Out of 14 crystals of space group I4/mmm, we want the one with a mean nearest-neighbour distance of 1.70 Å, within 0.05 Å. Calculations use PET-OMat-S in UPET 0.3.1 and treat one candidate at a time. As a guide we use the mean atomic mass, known for all candidates and listed below.

```
candidate   mean atomic mass (u)
Ni2PdSi6                    43.6
GeO2                        34.9
Pb5Te4S                    157.8
Ag5Pd3                     107.3
LaC2                        54.3
Ti2AlAg                     57.6
BaAu2Se2                   137.8
ScRe5Sn2C2                 123.7
YCu2Ge2                     72.3
Fe3Ni2                      57.0
HfCr2CN2                    53.8
Ni4AgSn2Sb                  87.7
VPd3                        92.6
GdTiGe                      92.6
```

Previous results for crystals of space group I4/mmm indicate that the mean nearest-neighbour distance is mostly larger when the mean atomic mass is higher. That helps us choose among the candidates. Starting with GdTiGe, we find a mean nearest-neighbour distance of 2.84 Å. The value exceeds the target, so GeO2, with a lower mean atomic mass of 34.9 u, comes next and gives 1.73 Å. So this is the crystal we were looking for.